# Setting the longitudinal speed of sound of BeCu2GeTe4 (I-4) by varying the share of Te replaced by Se

At which share of Te replaced by Se does the longitudinal speed of sound of BeCu2GeTe4 (I-4) come to 3.86 km/s, within 0.02 km/s? This question is answered here with PET-OMat-S calculations in UPET. Only the settings 0, 25, 50 and 75 % were available for the runs.

A first run was made at 25 % and gave 3.98 km/s. This is too high, and one run alone does not show which way to go, so a second run was made at 75 %, which gives 4.29 km/s. Drawing a straight line through the last two results, the target would be reached at about 6 %. The closest setting available is 0 %, and it gives 3.86 km/s. Since this result lies within the tolerance, the search was complete after three runs.

To give a complete picture, the runs are set out below in the same order in which they were made.

| share replaced (%) | longitudinal speed of sound (km/s) |
|---|---|
| 25 | 3.98 |
| 75 | 4.29 |
| 0 | 3.86 |